The question was at which share of Al replaced by Sn the lattice parameter a of Ti2AlC (P6_3/mmc) would reach 3.042 Å, within 0.001 Å, and we answered it with PBEsol calculations in the unnamed plane-wave code. Only the settings 0, 5.56, 12.5 and 25 % are admissible for the calculations.

We started at 25 % and got 3.065 Å. That first run, at the outermost setting, gave a value that was too high. Nothing lay past it, so we went the other way to 12.5 %, and the result was 3.048 Å. The linear estimate from the last two runs put the target at about 8.1 %, so we went to 5.56 %, the nearest available setting. That gave 3.042 Å. This result was close enough to the target of 3.042 Å, and the search ended after three runs.